The task is to find the biaxial strain in the (001) plane that puts the mean nearest-neighbour distance of SiPbO3 (cubic perovskite) at 1.9730 Å, with a tolerance of 0.0030 Å. We calculate with r2SCAN, using the unnamed plane-wave code. The available settings are -4.5, -3, -1.5 and 0 %. There are no runs at any other setting.

At 0 %, the result is 2.0088 Å. The value so far is too high. Since stretching a crystal usually moves its atoms apart, the next setting to try is -1.5 %, on the side that this points to. It gives 1.9913 Å.

On a straight line through the last two results, the target sits at about -3.1 %. At -3 %, the nearest setting, we get 1.9745 Å. That is close enough to 1.9730 Å, within the tolerance, so the search ends after three runs.